Identification of a crystal with a specified minimum optical phonon frequency among crystals of space group P31m

PBE calculations in the unnamed plane-wave code are used to identify, among 9 crystals of space group P31m, a crystal whose minimum optical phonon frequency equals 54.3 cm⁻¹ within 3.0 cm⁻¹. One candidate is calculated at a time. Below, the candidates are given with the bulk modulus known from earlier calculations.

```
candidate      bulk modulus (GPa)
GaIn5P6                        62
Cd6Te2SeS3                     44
In6Sb3As2P                     42
Hg6Te2SeS3                     41
In6As3P2N                      59
ScAl2In3N6                    145
Al5GaP6                        82
Zn6Te2SeS3                     55
Zn3Cd3TeSe3S2                  50
```

Among crystals of space group P31m, a higher minimum optical phonon frequency has mostly been found together with a higher bulk modulus in earlier work. The selection is guided accordingly.

For Cd6Te2SeS3, chosen as the starting candidate, the minimum optical phonon frequency is found to be 35.0 cm⁻¹. The value falls short of the target, so a candidate with a higher bulk modulus is chosen. For GaIn5P6 (62 GPa), 54.8 cm⁻¹ is obtained. The target of 54.3 cm⁻¹ is thus met by this crystal, and no further candidates were examined.